We search 9 crystals that contain lutetium for a maximum zone-centre phonon frequency without LO shift of 801.55 cm⁻¹, within 20.00 cm⁻¹. One candidate is calculated at a time, with PBE in VASP.

Earlier calculations provide the mean nearest-neighbour distance for all candidates, as listed here.

```
candidate      structure  mean nearest-neighbour distance (Å)
LuAlO3            I4/mcm                               1.9548
LaLuO3            I4/mcm                               2.2259
Lu3InN             Pm-3m                               2.5343
LuNbO4              P2_1                               2.0181
Cs2NaLuCl6         Fm-3m                               2.8674
LuNiBi      half-Heusler                               2.7797
LuPd2             I4/mmm                               2.9018
Lu2InN3             Immm                               2.3486
Lu2ZnS4           spinel                               2.4827
```

For crystals that contain lutetium, earlier results link the two properties. Those with a larger mean nearest-neighbour distance mostly have a lower maximum zone-centre phonon frequency without LO shift. The next candidate is chosen on this basis.

Candidate 1 is LuNbO4, with a result of 741.67 cm⁻¹. This is too low. So a crystal with a smaller mean nearest-neighbour distance is next: LuAlO3, with 1.9548 Å. It gives 795.13 cm⁻¹. This crystal is the match. The search took two runs.